## Finding a crystal with a given density among crystals of space group P3m1 that contain sulfur

Using SevenNet-l3i5 in SevenNet, we look for a crystal with a density of 4.745 g/cm³, within 0.080 g/cm³, among 11 crystals of space group P3m1 that contain sulfur. The candidates are calculated one by one.

For every candidate, the mean atomic mass is known in advance. Here are the values:

```
candidate     mean atomic mass (u)
MnCd2SeS2                       70
Cd3SeS2                         80
MgHgS2                          72
MnCd4S5                         66
Zn4TeSeS2                       67
Zn3SeS2                         57
Zn2Cd2SeS3                      66
CdS                             72
Mn2Ni2Te2SeS                    74
Hg3SeS2                        124
MgCd2Hg3S6                      87
```

Among crystals of space group P3m1 that contain sulfur, earlier results show the density mostly rising with the mean atomic mass: a higher mean atomic mass usually means a higher density. This guides the search.

Our first run is for MgCd2Hg3S6, which gives 5.522 g/cm³. Since we are above the target, we move to a lower mean atomic mass and try MgHgS2, with a mean atomic mass of 72 u. This gives 4.782 g/cm³. We are within the tolerance now, so the search stops here with this crystal after two runs.